The question is at which biaxial strain in the (001) plane the volume per atom of In4TeSe2S (Cm) reaches 31.17 Å³, within 0.04 Å³. Calculations with MACE-MPA-0 in MACE answer it. Calculations can be performed at 0, +0.75, +1.5 and +2.25 % and at no other setting.

The search starts at +1.5 %. The result is 30.91 Å³.

The current value is too low. It is known that stretching a crystal usually gives it more volume. The next setting is chosen on that basis. The run uses +2.25 %. It gives 31.18 Å³.

The target of 31.17 Å³ is met within the tolerance. The search stops here.

The exact target of 31.17 Å³ corresponds to about +2.222 %. This follows from interpolation between runs.